Which pressure gives MnCoSb2As2 (Pm) a maximum atomic spin moment of 0.96 μB, within 0.05 μB? We address this with PBEsol calculations in Quantum ESPRESSO. The crystal structures were relaxed beforehand with PBE. Calculations are available only at 0, 4, 8, 12 and 16 GPa.

The first run, at 0 GPa, gives 2.21 μB. The first run used a setting at one end of the range and gave a value that is too high. Only settings on one side remain. The next run therefore uses 8 GPa, which gives 0.82 μB. The target lies between the results at 0 GPa and 8 GPa, so the next run is at 4 GPa, between the two. It gives 0.95 μB. This agrees with the target within the tolerance, and the search ends.